Goal: find, among 17 films with (11-20) faces that contain oxygen, a crystal whose electron affinity is 3.00 eV give or take 0.10 eV. Method: LDA, code: CP2K 2026.2, one crystal per run. Keep in mind that the geometries were taken from a PBEsol relaxation done beforehand. The following table collects the band gap of the candidates from earlier calculations.

```
candidate         crystal structure    film  band gap (eV)
MgPbO3(11-20)                   R3c  10.8 Å            0.7
ZnCdO2(11-20)                  P3m1   6.8 Å            0.9
ScZnInO4(11-20)                 R3m   8.5 Å            1.8
AlInO3(11-20)                   R3c   5.2 Å            1.5
MgZnO2(11-20)                  P3m1   6.5 Å            2.1
ScAlO3(11-20)                   R3c  10.1 Å            3.8
YScO3(11-20)                    R3c  11.1 Å            3.6
TiAlBi2O6(11-20)                R-3  11.1 Å            1.0
AlAgO2(11-20)                  R-3m   7.2 Å            1.4
InCuO2(11-20)              P6_3/mmc   6.6 Å            0.3
Sc2SeSO(11-20)               P6_3mc   7.1 Å            1.6
Mg3ZnO4(11-20)                 R-3m   6.0 Å            1.3
ZnGeO3(11-20)                   R-3   7.5 Å            1.9
Zn3CdO4(11-20)                 P3m1   6.6 Å            1.1
MgO(11-20)                 wurtzite   6.6 Å            2.8
GaInCu2O4(11-20)              P-3m1   4.7 Å            0.3
YAlO3(11-20)                   R-3c  10.5 Å            4.0
```

For films with (11-20) faces that contain oxygen, earlier results show an electron affinity that is mostly smaller where the band gap is larger. We let this guide which candidate to try.

For AlAgO2(11-20), the first candidate, the electron affinity is 4.08 eV. The result is above the target. We move to a larger band gap and pick MgO(11-20) (2.8 eV), which gives 3.00 eV. The result lies within the tolerance, so this crystal is the one we wanted.